The question is at which strain along [11-20] under uniaxial stress the mean nearest-neighbour distance of Li2TaNbO6 (R-3) reaches 1.9811 Å, within 0.0005 Å. I answered it with PBEsol calculations in VASP 6.6.1. Only -1, -0.5, 0, +0.5 and +1 % are available as settings for the runs, so intermediate values can't be checked directly.

Starting at 0 %, the result is 1.9822 Å. The value so far is too high. Since stretching a crystal usually moves its atoms apart, the next setting to try is −1 %, which gave 1.9757 Å. The results at −1 % and 0 % bracket the target. Running at −0.5 %, between the two, gives 1.9795 Å. The target of 1.9811 Å falls between the results for −0.5 % and 0 %, two neighbouring settings, yet neither one is close enough. 0 % comes nearest at 1.9822 Å. Interpolating linearly between them puts the target at roughly −0.20 %.